Looking through crystals of space group Cmm2 for the right maximum zone-centre phonon frequency without LO shift

Among 11 crystals of space group Cmm2, I'm looking for one whose maximum zone-centre phonon frequency without LO shift comes to 847 cm⁻¹, within 20 cm⁻¹. Method: PET-OMat-S in UPET 0.3.1, one candidate per run. We already have the mean nearest-neighbour distance for all candidates from earlier calculations:

| candidate | mean nearest-neighbour distance (Å) |
|---|---|
| Si5GePb2 | 2.486 |
| Ta5W3 | 2.774 |
| IrRuW2O8 | 1.989 |
| NbIrRu2O8 | 1.987 |
| HfTaNbVO8 | 2.014 |
| KEuZn5Pd5 | 2.697 |
| HfTi2MoO8 | 1.983 |
| Fe7NiB4 | 2.144 |
| HfSiGe2O8 | 1.869 |
| Fe8Co5Pd3 | 2.451 |
| Ni5Ir3 | 2.521 |

Guide for the choice: in earlier results for crystals of space group Cmm2, those with a larger mean nearest-neighbour distance mostly have a lower maximum zone-centre phonon frequency without LO shift. Starting with HfTi2MoO8, the calculated maximum zone-centre phonon frequency without LO shift is 772 cm⁻¹. The result is below the target, so the next candidate should have a smaller mean nearest-neighbour distance. HfSiGe2O8 has 1.869 Å and comes out at 833 cm⁻¹. That is the one. Finished after two runs.